Search over share of Sc replaced by In for a chosen lattice parameter a of ScN (zinc blende)

The question here is which share of Sc replaced by In brings the lattice parameter a of ScN (zinc blende) to 5.05 Å, within 0.01 Å. I ran PBE in VASP to find it. The available runs cover 0, 25, 50, 75 and 100 % and nothing in between.

The run at 25 % comes out at 4.93 Å. The result lies below the target. I do not yet know which way to go, so I try 75 %, which gives 5.01 Å.

Drawing a straight line through the last two results puts the target at about 100 %. At 100 %, the nearest setting I can use, the result is 5.05 Å. This result meets the target within the tolerance, and three runs were enough.